The goal is a density of states near the Fermi level of 0.46 states/eV per atom, with a tolerance of 0.01 states/eV per atom. We go through 11 crystals that contain titanium one at a time and calculate the density of states near the Fermi level with vdW-DF-C09 in SIESTA 5.4.2. From earlier calculations, the mean nearest-neighbour distance of every candidate is already known:

| candidate | structure | mean nearest-neighbour distance (Å) |
|---|---|---|
| ZrHfTiN3 | Imm2 | 2.1929 |
| Ti4AlMo2Sn | R-3m | 2.7132 |
| TiS2 | CdI2 type | 2.4143 |
| HfTiNbN3 | Imm2 | 2.1638 |
| Ti5C2N3 | R-3m | 2.1196 |
| TiAg | P4/nmm | 2.8297 |
| Ti3Au | Pm-3n | 2.5966 |
| TiSe2 | CdI2 type | 2.5496 |
| HfTiN2 | Pmmn | 2.1688 |
| TiWTe2Se2 | P-6m2 | 2.6627 |
| TiGe | NiAs type | 2.6107 |

Earlier results for crystals that contain titanium show that those with a larger mean nearest-neighbour distance mostly have a higher density of states near the Fermi level. This guides the choice of the next candidate. We start with HfTiNbN3, which gives 0.36 states/eV per atom. To bring the result up toward the target, we choose a larger mean nearest-neighbour distance: HfTiN2 with 2.1688 Å, giving 0.30 states/eV per atom. The value for HfTiN2 departs from the target instead of approaching it, so the mean nearest-neighbour distance alone does not guide the search reliably. Further candidates follow. To bring the result up toward the target, we choose a larger mean nearest-neighbour distance: TiS2 with 2.4143 Å, giving 0.18 states/eV per atom. The result for TiS2 increases the distance to the target, against expectation from its mean nearest-neighbour distance. The search proceeds with other candidates. Since the value is too low, the next choice is Ti4AlMo2Sn, with a larger mean nearest-neighbour distance of 2.7132 Å. The calculation returns 0.53 states/eV per atom. A straight line through the last two results puts the target at a mean nearest-neighbour distance of about 2.6534 Å. Of the remaining candidates, TiWTe2Se2 comes nearest (2.6627 Å) and gives 0.47 states/eV per atom. That identifies the crystal in question, which ends the search after five runs.